Sought: the share of Sn replaced by Ge at which SnSe (rock salt) has a mean nearest-neighbour distance of 2.9118 Å, within 0.0100 Å. Calculated with rev-vdW-DF2 in VASP. Calculations can be run at 0, 25, 50, 75 and 100 % only.

First run at 25 %: 2.9654 Å.

Too high, with no direction known from one run. A second run at 75 % yields 2.8716 Å.

A straight line through the last two runs reaches the target at about 54 %. The nearest available setting, 50 %, gives 2.9171 Å.

This meets the target within the tolerance. The search ends after three runs.